The question here is at which biaxial strain in the (001) plane the density of Pt2Ru3 (I4/mmm) comes to 15.754 g/cm³, to within 0.020 g/cm³. Calculations with PBE in VASP 6.6.1 are used to find it. The settings open to us are limited to -0.8, 0, +0.8 and +1.6 %, so only these can be considered.

A first run at 0 % gives a value of 15.884 g/cm³.

The result is too high. Physics helps with the next choice here: stretching a crystal usually lowers its density. Following this, we move to +0.8 %, which gives 15.752 g/cm³.

With this, the target of 15.754 g/cm³ is met within the tolerance, and we stop.

To hit 15.754 g/cm³ exactly, interpolation between the runs suggests a setting of about +0.788 %.